The question is at which pressure the minimum optical phonon frequency of Co4Si3Ge (R3) reaches 179.04 cm⁻¹, within 0.40 cm⁻¹. I answered it with PBE calculations in VASP 6.6.1. Runs are restricted to the following settings: 0, 1.5, 3 and 4.5 GPa.

Starting at 0 GPa, the result is 172.04 cm⁻¹. The opening run was at the limit of the settings and gave too low a value. All other settings are therefore on the same side, and 1.5 GPa came next. It returned 176.46 cm⁻¹. A straight line through the last two runs reaches the target at about 2.4 GPa. The nearest available setting is 3 GPa, which gives 179.09 cm⁻¹. The value is acceptably close to 179.04 cm⁻¹, so no further runs are needed.